We have 9 crystals of space group I4/mmm that contain molybdenum. We want one whose density is 11.3 g/cm³, give or take 0.3 g/cm³. The density comes from PET-OMAD-S calculations in UPET, one crystal after another. We already have the mean atomic mass for all candidates. They are listed here.

\begin{tabular}{lr}
\hline
candidate & mean atomic mass (u) \\
\hline
Al3Mo2 & 54.57 \\
Sr2MoO4 & 47.88 \\
W2Mo & 154.54 \\
TaWMo10 & 110.36 \\
MoSi2 & 50.71 \\
WMo2 & 125.25 \\
NbMo2 & 94.94 \\
TiMo2 & 79.92 \\
Al3Mo & 44.22 \\
\hline
\end{tabular}

Earlier results for crystals of space group I4/mmm that contain molybdenum give a useful rule. A higher mean atomic mass mostly comes with a higher density. So the mean atomic mass guides the choice.

1. The search begins with Sr2MoO4, which gives 5.8 g/cm³.
2. This is too low. So the next crystal should have a higher mean atomic mass. We take NbMo2, with mean atomic mass 94.94 u. It gives 9.9 g/cm³.
3. A straight line through the last two results reaches the target at a mean atomic mass near 111.01 u. The closest candidate still left is TaWMo10 (110.36 u), which gives 11.8 g/cm³.

The search ends here without a match. The results so far and the search rule place the wanted mean atomic mass between 94.94 u and 110.36 u. No untried candidate falls in that range. The closest result is that of TaWMo10, at 11.8 g/cm³.